# A search among crystals that contain zirconium for a prescribed transverse speed of sound

For 16 crystals that contain zirconium, the transverse speed of sound is computed candidate by candidate with PET-MAD-S 1.6 in UPET until one reaches 3.17 km/s within 0.09 km/s.

For each candidate, the mean nearest-neighbour distance is available from earlier calculations and is given in the table below.

| candidate | structure | mean nearest-neighbour distance (Å) |
|---|---|---|
| Zr3TaSi2Ge2 | Pm | 2.6050 |
| ZrTi3Si3Ge | Pm | 2.5256 |
| Zr2W3MoN6 | Cm | 2.1862 |
| Zr2HfN3 | C2/m | 2.2603 |
| ZrSiSe | P4/nmm | 2.6929 |
| ZrHf3Nb4N8 | P-6m2 | 2.2271 |
| Zr2Ge2PI | P4mm | 2.7330 |
| ZrAg5 | P4/mmm | 2.9066 |
| ZrHf5N6 | P2/m | 2.2532 |
| ZrHfSiGeO8 | P-1 | 1.8627 |
| Zr2TaSi3C6 | P3m1 | 1.9775 |
| ZrNbMo2 | P2/m | 2.8155 |
| Zr2TiAl | P4/mmm | 2.9969 |
| ZrTa6C7 | C2/m | 2.2290 |
| Zr4TiC5 | C2/m | 2.2918 |
| Zr3CN2 | I4/mmm | 2.2950 |

Candidates are ordered using a trend found earlier for crystals that contain zirconium, in which a larger mean nearest-neighbour distance mostly goes with a lower transverse speed of sound.

Starting with Zr3CN2, the transverse speed of sound is 4.64 km/s.

This is above the target, so the next candidate has a larger mean nearest-neighbour distance: ZrNbMo2, with a mean nearest-neighbour distance of 2.8155 Å. It gives 2.44 km/s.

A straight line through the last two results places the target at a mean nearest-neighbour distance of about 2.6428 Å. The closest remaining candidate is Zr3TaSi2Ge2 (2.6050 Å), which gives 3.20 km/s.

As this result lies within tolerance of the target value, this crystal is the one sought.